The question is which of 10 crystals of space group Imm2 has a minimum direct gap of 0.365 eV, within 0.070 eV. We calculate the minimum direct gap one candidate at a time with PBEsol in ABINIT.

Here is the formation energy of each candidate, taken from earlier calculations:

| candidate | formation energy (eV/atom) |
|---|---|
| Al5AsP4 | -0.5450 |
| HfTiPb2O6 | -2.4889 |
| BaSrTi2O6 | -3.2372 |
| B5SbAs2P2 | -0.0466 |
| In2BAsP2 | -0.0627 |
| Al2BP3 | -0.3705 |
| Ga3P2N | -0.3517 |
| Ga3As2P | -0.3424 |
| YScInN3 | -1.2368 |
| MgZn3O4 | -1.7408 |

For crystals of space group Imm2, earlier results point to a trend: as the formation energy goes up, the minimum direct gap mostly goes down. So a higher formation energy suggests a smaller minimum direct gap, and we pick accordingly.

First up is In2BAsP2, with a minimum direct gap of 0.599 eV. That is too high, so we move to a crystal with a higher formation energy: B5SbAs2P2, at -0.0466 eV/atom. It gives 0.342 eV. So this is the one, and the search ends here.